The task is to find a pressure for Al3B4N7 (Cm). At that pressure, the minimum direct gap should be 3.819 eV, within 0.030 eV. Calculations with r2SCAN+rVV10 in VASP answer this. The settings at which a calculation may be performed are restricted to 0, 2, 4, 6 and 8 GPa.

A first calculation at 0 GPa gives 3.916 eV.

The first run used a setting at one end of the range. Its result was too high. Only settings on one side remain. The next run uses 2 GPa. It gives 3.765 eV. The available settings cannot reach 3.819 eV. The target lies between the results of the neighbours 0 GPa and 2 GPa. Each result is outside the tolerance. The nearer one belongs to 2 GPa: 3.765 eV. On a straight line, the target would be reached at about 1.3 GPa.